In this exercise I search 13 crystals of space group R3m for a minimum direct gap of 4.949 eV, within 0.200 eV, calculating one candidate at a time with SCAN in GPAW 26.7.0. All calculations start from structures relaxed with another method, PBEsol. The mean atomic mass is known for all candidates. The table below shows it.

```
candidate  mean atomic mass (u)
Mg2SeS                    39.91
GaAlSb2                   85.06
AgCNO                     37.47
BaSrZr2O6                 50.34
Al2SbAs                   62.66
GeTe                     100.11
BaSrTi2O6                 41.67
BaSrHf2O6                 67.79
GaBAs2                    57.59
KCNO                      20.28
TiSiC2                    24.99
NaCNO                     16.25
CdPbTeSe                 131.55
```

To pick candidates, I rely on what earlier results show for crystals of space group R3m: those with a higher mean atomic mass mostly have a smaller minimum direct gap. Starting with Mg2SeS, I find 3.388 eV. Too low. The next candidate should have a lower mean atomic mass, so I pick NaCNO (16.25 u), which gives 5.048 eV. This is the crystal I was looking for, so the search ends after two runs.